I have 10 nitrogen interstitials in crystals that contain niobium to choose from and want one with a defect formation energy of −2.72 eV, within 0.30 eV. The defect formation energy is calculated with PET-MAD-S 1.6 in UPET, candidate by candidate. The table shows the maximum shift of a host atom of the candidates, taken from earlier calculations.

| candidate | crystal structure | defect | max. shift of a host atom (Å) |
|---|---|---|---|
| ZrNbN2 | P-6m2 | N interstitial, cell of 37 atoms | 0.6 |
| Ta4Nb4CN3 | P3m1 | N interstitial, cell of 49 atoms | 0.1 |
| Nb | bcc | N interstitial, cell of 33 atoms | 0.4 |
| ZrNbCN | P3m1 | N interstitial, cell of 37 atoms | 0.2 |
| NbMo2CN2 | P3m1 | N interstitial, cell of 25 atoms | 0.5 |
| NbVC2 | R-3m | N interstitial, cell of 29 atoms | 1.5 |
| NbN | WC type | N interstitial, cell of 37 atoms | 0.7 |
| TaNb2N3 | P-6m2 | N interstitial, cell of 25 atoms | 0.7 |
| Nb2InC | P6_3/mmc | N interstitial, cell of 33 atoms | 0.2 |
| TaNbC2 | P-3m1 | N interstitial, cell of 33 atoms | 0.5 |

Earlier results for nitrogen interstitials in crystals that contain niobium show that those with a larger maximum shift of a host atom mostly have a higher defect formation energy. I use this to guide my choice.

First I calculate the N interstitial in NbN, which gives 4.02 eV. Since the value is too high, I choose a crystal with a smaller maximum shift of a host atom, namely the N interstitial in Ta4Nb4CN3 at 0.1 Å. Its result is −2.69 eV. This candidate is the one I wanted, found after two runs.